### Determination of the pressure at which Re (hcp) attains a prescribed shear modulus

At which pressure does the shear modulus of Re (hcp) come to 131 GPa, within 1 GPa? Calculations with PET-OMAD-S, carried out in UPET 0.3.1, are used to answer this. Runs are possible at 0, 2, 4 and 8 GPa, and at no intermediate or other setting.

The initial calculation at 2 GPa yields 134 GPa.

The value is too high, and with only one run the direction is undetermined. The second run, at 0 GPa, gives 131 GPa. This result is acceptable within the tolerance, which ends the search.